### HfNF (half-Heusler): the thickness of a film with (110) faces required for a specified electron affinity

To locate the thickness of a film with (110) faces giving an electron affinity of 1.582 eV (within 0.030 eV) for HfNF (half-Heusler), a series of AM05 calculations was run in SIESTA 5.4.2. Prior to these calculations, the structures were relaxed with PBEsol. The grid of settings comprised 5.4, 9.1, 12.7 and 16.3 Å only.

The first run, at 12.7 Å, gave 1.462 eV. The value was too low. To establish which way to proceed, a second run was carried out at 5.4 Å, with the result 2.000 eV. The target lay between the results at 5.4 Å and 12.7 Å, so the next run was made at 9.1 Å, between them. It gave 1.575 eV. This agreed with the target of 1.582 eV within the tolerance, and no more runs were needed after three runs.